We search 13 crystals that contain aluminium for a volume per atom of 15.252 Å³, within 0.700 Å³, calculating one candidate at a time with r2SCAN in VASP. The mean atomic mass is already known for every candidate and is listed below:

| candidate | structure | mean atomic mass (u) |
|---|---|---|
| Al3Ga2InAs6 | P31m | 65.40 |
| Al4AsP3 | Pm | 34.47 |
| Al3BiSbAs | P3m1 | 81.10 |
| Al8Co | I4/mmm | 30.53 |
| Ti3Al3C5 | P6_3/mmc | 25.87 |
| Al2W | antifluorite | 79.27 |
| Al4NiCu | C2/m | 38.36 |
| AlIn3P4 | Cmce | 61.92 |
| TaAlO4 | P-4m2 | 45.32 |
| Al2CdS2O2 | Imma | 37.50 |
| Al3Ir | P6_3/mmc | 68.29 |
| AlAu | P4/nmm | 111.98 |
| Al2GaIn2Sb4As | C2 | 91.53 |

Within crystals that contain aluminium, those with a higher mean atomic mass have in earlier results mostly shown a larger volume per atom, so the mean atomic mass serves as a guide when choosing among the candidates.

Al3BiSbAs is calculated first, and its volume per atom is 28.023 Å³.

The result is too high, so we pick Ti3Al3C5, which has a lower mean atomic mass of 25.87 u. Its calculation gives 10.646 Å³.

Drawing a straight line through the last two results, we expect the target near a mean atomic mass of 40.51 u. The closest remaining candidate is Al4NiCu (38.36 u), which yields 13.614 Å³.

The linear estimate from the last two results is a mean atomic mass of roughly 45.25 u. Among those left, TaAlO4, at 45.32 u, is nearest, and its calculation gives 9.837 Å³.

This goes against the rule of thumb, since TaAlO4 lands further from the target. Other things than the mean atomic mass matter too, and the search carries on. Since the result is below the target, we turn to a crystal with a higher mean atomic mass, namely Al3Ir (68.29 u). It gives 15.267 Å³.

We have therefore found the crystal in question and can stop here.